Finding the thickness of a hydrogen-capped film with (10-10) faces that gives SiC (wurtzite) a target electron affinity

We want to find the thickness of a hydrogen-capped film with (10-10) faces at which SiC (wurtzite) has an electron affinity of 2.378 eV, to within 0.030 eV, using PBE in VASP 6.6.1. Runs are only possible at the following settings: 5.4, 10.7, 16.1 and 21.4 Å.

At 21.4 Å, the first calculation yields 2.462 eV.
The first run used the setting at the very end of the range, and its result came out too high. That leaves only the settings on one side of it, so the next run used 10.7 Å, which gave 2.191 eV.
Because the runs at 10.7 Å and 21.4 Å lie on either side of the target, we run at 16.1 Å next and obtain 2.380 eV.
With that, the result sits within the tolerance of the target, and the search closes after three runs.